Target: an in-plane stress of -4.37 GPa (tolerance 0.80 GPa) for NbAs (I4_1md), adjusted through the biaxial strain in the (110) plane. Method: LDA, SIESTA. Calculations are available only at -2, -1, +1 and +2 %.

The first run, at -2 %, gives -9.44 GPa. The result is too low. The side of the next step is fixed by the fact that more stretching needs more tensile stress, and the run at -1 % gave -4.44 GPa. This value lies within the tolerance of the target, and the search stops here.